# A target elastic constant C33 among crystals of space group R3

Suppose we want a crystal with an elastic constant C33 of 263 GPa, give or take 10 GPa, among 15 crystals of space group R3. We calculate the elastic constant C33 of the candidates one by one with PBE, using CP2K. Before starting, it helps to look at the mean nearest-neighbour distance of the candidates, which earlier calculations have already provided.

```
candidate	mean nearest-neighbour distance (Å)
CoNi3Sn4	2.671
NaLiTaNbO6	1.974
Co3IrSi4	2.344
Mg2ZrGeO6	1.991
HfZn2GeO6	1.962
Zn2GePbO6	1.991
Mg2HfGeO6	1.984
CsNaPb2F6	2.512
GaIn2BiO6	2.116
CsInPb2F6	2.507
Ti2AlCuO6	1.911
NaLiTa2O6	1.983
MgCdSn2O6	2.102
ScInO3	2.106
AlGaIn2O6	1.980
```

Earlier results for crystals of space group R3 show that those with a larger mean nearest-neighbour distance mostly have a lower elastic constant C33. We used this to guide our choice of candidates.

The calculation for Mg2HfGeO6, the first candidate, gives 223 GPa. The result is below the target. Following the rule of thumb, we turn to a smaller mean nearest-neighbour distance and try Ti2AlCuO6 (1.911 Å), which gives 281 GPa. A linear estimate from the last two results points to a mean nearest-neighbour distance of roughly 1.934 Å. Among the crystals not yet calculated, HfZn2GeO6 is nearest at 1.962 Å, and we obtain 260 GPa. This is the crystal we were looking for, so the search ends here after three runs.